It is to be found which of 12 crystals that contain yttrium reaches a mean nearest-neighbour distance of 1.757 Å to within 0.040 Å. For this, rSCAN calculations in GPAW 26.7.0 are run on one candidate at a time. For all candidates, the mean atomic mass is known in advance. The values are given in the following table.

| candidate | mean atomic mass (u) |
|---|---|
| YGaO3 (P6_3/mmc) | 41.3 |
| YZn (CsCl type) | 77.1 |
| LaYBe3As4 (P-6m2) | 61.6 |
| YNiSb (half-Heusler) | 89.8 |
| YGaO3 (R-3c) | 41.3 |
| YAlAs2 (P3m1) | 66.4 |
| YSi2 (P6/mmm) | 48.4 |
| YTe (rock salt) | 108.3 |
| LuYSi2O7 (C2) | 39.3 |
| YSe (rock salt) | 83.9 |
| LaYGa2O6 (R32) | 46.3 |
| YN (rock salt) | 51.5 |

Earlier results for crystals that contain yttrium show that those with a higher mean atomic mass mostly have a larger mean nearest-neighbour distance. This trend is used to guide the choice of candidates. A first calculation was made for YSe, giving 2.876 Å. Since the result was too high, LuYSi2O7 was chosen next for its lower mean atomic mass of 39.3 u. A value of 1.740 Å was obtained. This is the crystal that was looked for, and no further candidates are examined. In total, two runs were required.